The target is a minimum direct gap of 3.611 eV, within 0.100 eV, and the candidates are 13 crystals that contain magnesium. Calculations with PBEsol in GPAW 26.7.0 are run for one of them at a time. For the structures themselves we relied on a previous relaxation with PBE. The following table shows the mean atomic mass, which is known for every candidate.

| candidate | mean atomic mass (u) |
|---|---|
| Mg2Zn2SeS3 (Pm) | 44.3 |
| Sr3MgNb2O9 (P-3m1) | 41.1 |
| Mg2ZnCdO4 (Pm) | 36.3 |
| MgZnF4 (Cmmm) | 27.6 |
| MgZn2CdSe4 (P-42m) | 72.9 |
| MgCd2S3 (P3m1) | 57.6 |
| Mg2SnO4 (Pbam) | 33.0 |
| Mg2PCl (R3m) | 28.8 |
| MgTiO3 (R-3) | 24.0 |
| Mg2PBr (R-3m) | 39.9 |
| Mg6TeSe2S3 (P3m1) | 44.0 |
| Mg2ZnTe2S (P3m1) | 66.9 |
| MgC2 (I4/mmm) | 16.1 |

We are guided by earlier results for crystals that contain magnesium, in which those with a higher mean atomic mass mostly show a smaller minimum direct gap. The search begins with MgCd2S3, whose minimum direct gap turns out to be 1.371 eV. The result falls short of the target. Next comes Mg2PCl, with a lower mean atomic mass of 28.8 u, and it gives 0.190 eV. Contrary to the rule of thumb, Mg2PCl took us further from the target. The mean atomic mass alone does not decide the outcome, and we carry on. Since the value is too low, we pick a candidate with a lower mean atomic mass. That is MgC2, at 16.1 u, which yields 3.607 eV. That matches the target of 3.611 eV, so this crystal is the one sought.